The question here is at which strain along [100] under uniaxial stress the volume per atom of ZrHf2TiO8 (P-42m) reaches 10.67 Å³, within 0.01 Å³. I answer it with calculations using PBEsol in VASP 6.6.1. The calculations can be set up at -0.75, 0, +0.75 and +1.5 %, and at no other settings.

At 0 % the result is 10.59 Å³.

So far the result is too low. It is known that stretching a crystal usually gives it more volume. That points to +0.75 % as the next setting, and it gives 10.63 Å³.

From the last two runs, a linear estimate gives +1.50 %. The closest setting available is +1.5 %, and it gives 10.67 Å³.

That is close enough to the target of 10.67 Å³, and the search stops after three runs.